Search over thickness of a film with (110) faces for a wanted band gap in GaSb (zinc blende)

Goal: the thickness of a film with (110) faces at which GaSb (zinc blende) has a band gap of 0.410 eV, within 0.030 eV. Calculations with LDA in SIESTA. Geometries come from an earlier relaxation with PBE. Runs are possible only at 4.4, 8.8, 13.2 and 17.6 Å.

Start at 17.6 Å, giving 0.328 eV.

Since the first run already sat at an end of the range and came out too low, the search can only move the other way. 13.2 Å gives 0.396 eV.

That meets the target of 0.410 eV within tolerance after two runs. Search complete.